The question is which of 14 crystals that contain phosphorus has a cohesive energy of 2.7 eV/atom, within 0.1 eV/atom. I calculated the cohesive energy one candidate at a time with Hartree-Fock in VASP. I took the crystal structures from an earlier relaxation with r2SCAN and did not relax them again.

The table below gives the known mean atomic mass of each candidate.

```
candidate     structure  mean atomic mass (u)
AlInAsP            P3m1                  61.9
ZnAlPSe             R3m                  50.6
InPSe2S2             C2                  61.3
CuPN2             I-42d                  30.6
B6SbP5             P31m                  28.5
AlPSe2S2             C2                  46.7
AlP         zinc blende                  29.0
Mg2PN3           Cmc2_1                  20.3
MgP2O6             C2/m                  20.2
Al2In2As3P         Amm2                  67.4
BaP               P-6m2                  84.2
NaPN2             I-42d                  20.5
AlInBP3              Cm                  40.9
BP          zinc blende                  20.9
```

For crystals that contain phosphorus, earlier results show that those with a higher mean atomic mass mostly have a lower cohesive energy, so I used that to guide the choice.

The first run, on InPSe2S2, gives 1.6 eV/atom. That is too low. The next candidate has a lower mean atomic mass. It is MgP2O6, at 20.2 u, and it gives 3.1 eV/atom. Linearly, the last two results point to a mean atomic mass of about 31.2 u. The nearest remaining crystal is CuPN2 with 30.6 u. It comes out at 2.1 eV/atom. Fitting a straight line to the last two results, the target should be at a mean atomic mass of roughly 24.4 u. The closest remaining candidate is BP (20.9 u), which gives 3.4 eV/atom. A straight line through the last two results puts the target at a mean atomic mass of about 26.1 u. Of the candidates left, B6SbP5 comes nearest with 28.5 u, and it gives 3.1 eV/atom. With the value too high, the next candidate is AlP, with a higher mean atomic mass (29.0 u). It yields 2.7 eV/atom. This crystal is the one I was searching for.